Which of 8 crystals of space group P-6m2 that contain bromine has a lattice parameter a of 4.621 Å, to within 0.040 Å? To answer this, the lattice parameter a is calculated candidate by candidate with r2SCAN+rVV10, using VASP. For every candidate the mean atomic mass is known in advance, and it is given in the table below.

| candidate | mean atomic mass (u) |
|---|---|
| TiPBr | 53 |
| ScPbSbBr2 | 107 |
| ScPbAsBr2 | 97 |
| VMoP2Br2 | 61 |
| In2BrN | 81 |
| ScPbPBr2 | 89 |
| Ga2BrN | 58 |
| ScV2BrN2 | 42 |

For crystals of space group P-6m2 that contain bromine, earlier results indicate that a higher mean atomic mass mostly comes with a larger lattice parameter a, so the next candidate is picked accordingly.

The search starts with In2BrN, whose lattice parameter a is calculated to be 3.601 Å.

Because the last result is too low, we move to ScPbSbBr2, whose mean atomic mass of 107 u is higher. The calculation yields 4.622 Å.

This lies within the tolerance around the target of 4.621 Å, so this crystal is the one sought, found after two runs.